## Finding the biaxial strain in the (0001) plane that gives BeCdSeS (P3m1) a chosen band gap

Our task is to find the biaxial strain in the (0001) plane at which BeCdSeS (P3m1) has a band gap of 1.32 eV, within 0.03 eV. Calculations with SCAN, run in GPAW 26.7.0, will answer it. Before these calculations, the structures were relaxed with a different method, PBEsol. Only the settings -3.6, -2.4, -1.2 and 0 % are open to calculation, and no values in between can be tried.

Starting at 0 %, we find 1.50 eV.

Starting at an end of the range gave a value that was too high. That leaves a single direction to search in, and the next choice is -1.2 %. It yields 1.34 eV.

This is within the tolerance, and the search ends here after two runs.